Question: which of 12 crystals of space group Pm-3m has a density of 9.28 g/cm³, within 0.20 g/cm³? The density is calculated with revPBE in VASP, one candidate at a time. The following table gives the mean atomic mass, known beforehand, for every candidate.

```json
[
  {"candidate": "Nb", "mean atomic mass (u)": 93},
  {"candidate": "As", "mean atomic mass (u)": 75},
  {"candidate": "Rh", "mean atomic mass (u)": 103},
  {"candidate": "C", "mean atomic mass (u)": 12},
  {"candidate": "Se", "mean atomic mass (u)": 79},
  {"candidate": "Cu", "mean atomic mass (u)": 64},
  {"candidate": "Sc", "mean atomic mass (u)": 45},
  {"candidate": "Ga", "mean atomic mass (u)": 70},
  {"candidate": "Ti", "mean atomic mass (u)": 48},
  {"candidate": "Cd", "mean atomic mass (u)": 112},
  {"candidate": "P", "mean atomic mass (u)": 31},
  {"candidate": "Mn", "mean atomic mass (u)": 55}
]
```

The selection uses a trend seen in earlier results for crystals of space group Pm-3m: a higher mean atomic mass mostly comes with a higher density.

First, Cu is calculated, giving 7.33 g/cm³.

The value is below the target. The next candidate, Rh, has a higher mean atomic mass (103 u) and gives 10.31 g/cm³.

By a linear estimate, the target corresponds to a mean atomic mass of roughly 90 u. Of those left, Nb, at 93 u, is the closest and yields 7.57 g/cm³.

Search ended without a match. From the results obtained and the search rule, the wanted crystal should have a mean atomic mass between 93 u and 103 u. No untried candidate falls in this interval. Closest result: Rh, with 10.31 g/cm³.